Finding the pressure that gives BiSCl (Pnma) a chosen lattice parameter b

For BiSCl (Pnma), the lattice parameter b should reach 3.961 Å, give or take 0.004 Å. The setting varied is the pressure, and each run uses PBE+D3(BJ) in GPAW 26.7.0. Runs are available only at the following settings: 0, 1.5, 3 and 6 GPa.

The search starts at 0 GPa, which gives 3.986 Å. The value so far is too high. Since pressure usually shortens the lattice parameters, the next setting to try is 1.5 GPa, and it gives 3.960 Å. That is within the tolerance of the target, so the search ends after two runs in total.